Among 10 crystals of space group Pm that contain nitrogen, we want one whose density is 5.332 g/cm³, within 0.200 g/cm³. The density comes from MACE-MPA-0 calculations in MACE, one crystal at a time.

For every candidate, the mean atomic mass is known in advance. Here it is.

| candidate | mean atomic mass (u) |
|---|---|
| Hf2Ti2CN | 79.79 |
| GaSbPN | 59.12 |
| ZrSi2N4 | 29.06 |
| Al2In4Sb2PN3 | 69.15 |
| Ge2SiN4 | 32.77 |
| GaInAsN | 68.37 |
| Hf3Nb2Cr3N8 | 61.83 |
| Si3P2N2 | 24.89 |
| Ge3P2N2 | 43.98 |
| Sn3P2N2 | 63.73 |

Which candidate comes next? For crystals of space group Pm that contain nitrogen, earlier results help. A higher mean atomic mass there mostly means a higher density.

First we calculate Sn3P2N2. Its density is 5.125 g/cm³.

The result is too low. Next comes a crystal with a higher mean atomic mass. We take Al2In4Sb2PN3 (69.15 u) and get 5.351 g/cm³.

The result for Al2In4Sb2PN3 is 5.351 g/cm³. This is within the tolerance, so the search ends after two runs.